This search looked for the strain along [100] under uniaxial stress that gave Ga4SbAsP2 (Amm2) a minimum direct gap of 0.42 eV, within 0.02 eV. The minimum direct gap was calculated with r2SCAN, using the unnamed code. Calculations could be done only for the settings -3, -1.5, 0, +1.5 and +3 %, and no values between or beyond these were available.

I started at -3 %, which gave 0.25 eV. Since the first run had been at the end of the available settings and its value was too low, the remaining candidates all lay on one side. Running 0 % next gave 0.45 eV. Since the target fell between the values at -3 % and 0 %, I chose -1.5 %, which lies between them. This gave 0.37 eV. The search stopped with no setting inside the tolerance. Between the neighbouring settings -1.5 % and 0 % the result passed 0.42 eV, but neither point was near enough. The closest was 0 %, which gave 0.45 eV. Drawing a straight line between the two results gave roughly -0.6 % for the target.